Task: find the biaxial strain in the (0001) plane that brings the mean nearest-neighbour distance of MoS2 (R3m) to 2.394 Å (tolerance 0.001 Å). Method: SevenNet-l3i5+D3(BJ), program: SevenNet. The set of settings for which results can be obtained is limited to -1.5, -0.75, 0, +0.75 and +1.5 %.

Starting at 0 % gives 2.404 Å. The current result is too high. It is known that stretching a crystal usually moves its atoms apart. The search therefore moves to -0.75 %, which yields 2.399 Å. A line through the last two points meets the target at about -1.50 %. The run at -1.5 %, the nearest setting, yields 2.394 Å. This meets the target 2.394 Å within the tolerance. The search ends, having taken three runs.